Task: find the strain along [110] under uniaxial stress at which CoSi2 (fluorite) has a density of 5.14 g/cm³ (tolerance 0.01 g/cm³). Method: LDA, in the unnamed code. Given: calculations can be carried out at -3, -1.5, 0, +1.5 and +3 % and at no intermediate or further setting.

First result, at 0 %, is 5.21 g/cm³.

The value so far is too high. Since stretching a crystal usually lowers its density, the next setting is +1.5 %, on the side this indicates. It gives 5.18 g/cm³.

By a straight line through the last two points, the target lies at about +3.5 %. Next run at +3 %, the nearest possible setting, gives 5.15 g/cm³.

That meets the target of 5.14 g/cm³ within the tolerance, so no further run is needed.

All runs described above are listed below in the order in which they were made.

```
strain (%)  density (g/cm³)
0                      5.21
1.5                    5.18
3                      5.15
```